For ZnSiP2 (chalcopyrite) I look for the shear strain ε_xz that brings the energy above the undeformed crystal to 6.9 meV/atom, give or take 0.3 meV/atom, using LDA in the unnamed code. Runs are possible at +0.4, +0.8, +1.2, +1.6 and +2 % only, so I have to work with those points.

Starting point: +1.6 %, giving 4.4 meV/atom. The energy rises as the crystal is deformed further. With the current value too low, that points me to +2 %, and the run there gives 6.9 meV/atom. The result matches the target of 6.9 meV/atom closely enough, so I end the search.